Which of the phosphorus-doped crystals has the wanted substitution energy

This section searches 14 phosphorus-doped crystals for a substitution energy of 1.871 eV, with a tolerance of 0.080 eV. The calculations use PBE in CP2K 2026.2 and proceed candidate by candidate. Previous calculations supply the distance to the site's neighbours for all candidates. They are listed below.

```
candidate	crystal structure	defect	mean distance to neighbours (Å)
HgSe	P3_221	P-doped, cell of 24 atoms	2.4690
HfTa2C3	I4/mmm	P-doped, cell of 30 atoms	2.4121
PbS	I4/mmm	P-doped, −0.5% biaxial strain in the (001) plane, cell of 32 atoms	2.9350
ZrGeTe	P4/nmm	P-doped, cell of 24 atoms	3.1799
SnPb3Te3Se	P4/mmm	P-doped, cell of 32 atoms	3.0122
Pb6Te5Se	C2/m	P-doped, cell of 24 atoms	3.0016
Ge15Sn	Cm	P-doped, cell of 32 atoms	2.4688
PbSbS2Br	C2/m	P-doped, cell of 30 atoms	2.7832
Al5GaAs6	Pmm2	P-doped, cell of 24 atoms	2.4074
Si7Ge	R3	P-doped, −1.5% biaxial strain in the (0001) plane, cell of 32 atoms	2.3560
Pb3SeS2	I4/mmm	P-doped, cell of 30 atoms	2.9587
Si2Ge	P-3m1	P-doped, +1% biaxial strain in the (0001) plane, cell of 24 atoms	2.3949
Si	R-3m	P-doped, −2.4% biaxial strain in the (111) plane, cell of 32 atoms	2.3193
Si5Ge3	P3m1	P-doped, −3% biaxial strain in the (0001) plane, cell of 32 atoms	2.3739
```

Earlier work on phosphorus-doped crystals shows a common tendency. Those with the larger distance to the site's neighbours mostly also have the higher substitution energy. The next candidate is chosen with this in mind. For P-doped HgSe, the first candidate, the calculation yields 1.405 eV. The value lies below the target. A larger distance to the site's neighbours is called for, and P-doped PbSbS2Br, at 2.7832 Å, gives 1.591 eV. The next candidate, P-doped PbS, has a larger distance to the site's neighbours of 2.9350 Å, since the last result was too low. It gives 1.824 eV. This value is close enough to the target of 1.871 eV. The search among the crystals ends here.